## Tuning the ionisation energy of Ga3SbAs2 (P3m1) through the thickness of a film with (11-20) faces

The ionisation energy of Ga3SbAs2 (P3m1) should come to 5.08 eV, within 0.02 eV. I searched for the thickness of a film with (11-20) faces that does this, using PBE in the unnamed plane-wave code. The calculations can only be done at 4.2, 6.3, 8.4 and 10.4 Å, so those are the values to pick from.

First I tried 10.4 Å. The result was 4.74 eV. My first run was at an end of the range. The value came out too low. That leaves settings on one side only, so I moved to 8.4 Å. It gives 4.78 eV.

The last step moved toward the target without reaching it. A run further along, at 4.2 Å, gave 5.08 eV. This lies within the tolerance of the target. The search took three runs.

This table sums up the runs above, in order.

| thickness (Å) | ionisation energy (eV) |
|---|---|
| 10.4 | 4.74 |
| 8.4 | 4.78 |
| 4.2 | 5.08 |